Among 11 films with (110) faces, one with an ionisation energy of 3.9 eV (tolerance 0.1 eV) is sought. Candidates are calculated one after the other with PBE in PySCF. The geometries were taken from an earlier relaxation with PBEsol. The table below gives the band gap of the candidates, as obtained in earlier calculations.

```
candidate       crystal structure                     film  band gap (eV)
GaSb(110)             zinc blende                    8.6 Å            0.5
CdSe(110)             zinc blende                    8.6 Å            1.5
InP(110)              zinc blende                    4.2 Å            1.8
BP(110)                         –   10 Å, P at the surface            0.5
InN(110)                        –  11 Å, In at the surface            0.5
PbSe(110)               rock salt                    8.7 Å            1.1
ZnS(110)              zinc blende                    3.8 Å            2.9
SnS2(110)                   I-42d                   12.2 Å            1.5
LaSb(110)               rock salt                    4.6 Å            0.7
Sb4Te3Se3(110)                P-1                    7.0 Å            0.7
ScIn2N3(110)                    –  11 Å, Sc at the surface            0.6
```

In earlier results for films with (110) faces, crystals with a larger band gap were mostly found to have a higher ionisation energy. This is taken into account when selecting the next candidate. Starting with ScIn2N3(110), we obtain an ionisation energy of 3.4 eV. This is too low, so a crystal with a larger band gap is next: PbSe(110), whose band gap is 1.1 eV. It gives 4.7 eV. To bring the value down, we go to a smaller band gap. The candidate LaSb(110), at 0.7 eV, gives 3.9 eV. This is the crystal that was looked for, so the search ends here.